Share of Se replaced by S as a control of the band gap in WMoSe4 (single layer)

At which share of Se replaced by S does the band gap of WMoSe4 (single layer) come to 1.771 eV, within 0.004 eV? We answer this with r2SCAN calculations in VASP 6.6.1. Calculations are available only at 0, 25, 50, 75 and 100 %.

We begin at 25 %, which gives 1.642 eV. The result lies below the target. To establish the direction, a second run at 50 % is needed, and it gives 1.679 eV. The last step went the right way, yet not far enough. A further run at 75 % gives 1.762 eV. We continue in the same direction to 100 %, since the previous step did not go far enough. This gives 1.773 eV. With this, the search for 1.771 eV is complete after four runs.